Calculations with r2SCAN in the unnamed code are used to find, among 10 films with (101) faces, one whose work function is 3.33 eV within 0.07 eV. Candidates are taken one at a time.

Previous calculations give the mean nearest-neighbour distance for each of the candidates. These values are set out in the table that follows.

\begin{tabular}{lrrr}
\hline
candidate & crystal structure & film & mean nearest-neighbour distance (Å) \\
\hline
Th3Si2(101) & P4/mbm & 7.3 Å & 2.80 \\
Zr4AgAu(101) & P4/mmm & 12.5 Å & 2.97 \\
Mg2Pt(101) & I4/mcm & 14.7 Å & 2.66 \\
WGe2(101) & I4/mmm & 6.1 Å & 2.64 \\
MgZnPd2(101) & – & 9 Å, Mg at the surface & 2.60 \\
V8Pt(101) & I4/mmm & 8.6 Å & 2.46 \\
TaSn2(101) & I4/mcm & 10.8 Å & 2.81 \\
Th4AlIn(101) & – & 9 Å, In at the surface & 3.09 \\
CoIrSi4(101) & P4/mmm & 12.8 Å & 2.29 \\
V5S4(101) & I4/m & 8.8 Å & 2.31 \\
\hline
\end{tabular}

In earlier results for films with (101) faces, a smaller work function was mostly found where the mean nearest-neighbour distance was larger. This relation, limited to films with (101) faces, is used to select candidates. The search starts with CoIrSi4(101), which gives 5.15 eV. The result is above the target, which points to a crystal with a larger mean nearest-neighbour distance. Th4AlIn(101), whose mean nearest-neighbour distance is 3.09 Å, gives 3.28 eV. This crystal matches the target within the tolerance and is the one sought.